We search for the strain along [001] under uniaxial stress that brings the transverse strain of Mn3CrO8 (C2/m) to -0.350 %. The tolerance is 0.070 %. All runs use PBE in VASP. The runs are limited to -1.6, -0.8, +0.8 and +1.6 %.

First run: at +1.6 %, the value is -0.686 %. The current value is too low. The next setting follows from physics, because a crystal that is stretched in one direction usually shrinks across it. We choose -0.8 %. It yields 0.364 %. A straight line through the last two runs reaches the target at about +0.83 %. The nearest available setting is +0.8 %. It gives -0.348 %. This result meets the target. The search stops after three runs.